The question here is at which strain along [001] under uniaxial stress the volume per atom of TiNb2CN2 (I4mm) reaches 10.800 Å³, within 0.010 Å³. We answer it with PET-OMat-S calculations in UPET 0.3.1. Runs can be done at -1.6, -0.8, 0, +0.8 and +1.6 %, but not at any setting in between or beyond.

The search begins at +0.8 %, with a result of 10.852 Å³.

The value we have is too high, and we know that stretching a crystal usually gives it more volume. That points us to 0 %. This run gives 10.795 Å³.

That meets the target of 10.800 Å³. The search is complete after two runs.

For exactly 10.800 Å³, interpolation between the runs gives a setting of about +0.070 %.